For Rh (fcc), the question is which share of Rh replaced by Ru gives a maximum zone-centre vibration frequency of 153 cm⁻¹ within 4 cm⁻¹. Each run is a PBEsol calculation in Quantum ESPRESSO 7.5. Calculations are available only at 0, 25, 50, 75 and 100 %.

Starting at 75 %, the run gives 183 cm⁻¹. The value lies above the target, and a probe at 25 % follows to find the direction. It returns 224 cm⁻¹. The last step went the wrong way, so 100 %, on the other side, is next. It gives 154 cm⁻¹. With this run the target of 153 cm⁻¹ is reached within the tolerance, after three runs in all.